## Which of the crystals that contain arsenic has the effective electron mass we want

Which of these 11 crystals that contain arsenic has an effective electron mass of 0.282 mₑ, within 0.030 mₑ? We'll check them one by one, using PBEsol in VASP.

Here is what earlier calculations give for the minimum direct gap of each candidate.

```
candidate,structure,minimum direct gap (eV)
KAsO2,R-3m,1.71
Al4As3P,R3m,2.00
Al3Ga4As6P,I-4m2,1.01
Al4Sb3As,I-42m,0.98
KLi2AsO4,I-42m,4.30
CsZnAs3O6,R3,2.96
Al2Ga3As2P3,R3m,1.22
Al4Ga2Sb5As,Cm,0.47
Sc2AsN,P3m1,1.04
Al5AsP3N,Imm2,1.17
NaAs3H2O9,P-1,2.80
```

Earlier results for crystals that contain arsenic show a pattern. Those with a larger minimum direct gap mostly have a larger effective electron mass. We use that to pick the next candidate.

The first run is Al2Ga3As2P3, and it gives 0.347 mₑ. Too high. So next we want a smaller minimum direct gap. That's Al4Sb3As, at 0.98 eV. It gives 0.180 mₑ. Put a straight line through the last two results. It puts the target at a minimum direct gap of about 1.13 eV. Of those left, Al5AsP3N comes closest, at 1.17 eV. It gives 0.268 mₑ. That matches 0.282 mₑ. This is the one. It took three runs.